Using VASP 6.6.1 and r2SCAN, we look for the biaxial strain in the (110) plane at which the calculated mean nearest-neighbour distance of MgCd4Ag5 (P4/mmm) equals 2.83 Å, allowing a deviation of 0.01 Å. The set of possible settings is fixed: runs can be made at -3, -2, -1 and 0 %, but not at any other value.

We begin with a run at 0 %, which gives 2.89 Å. Since the value is too high and stretching a crystal usually moves its atoms apart, there is no need to test settings on the other side. The next run, at -2 %, produces 2.83 Å. This result is within the tolerance, which completes the search.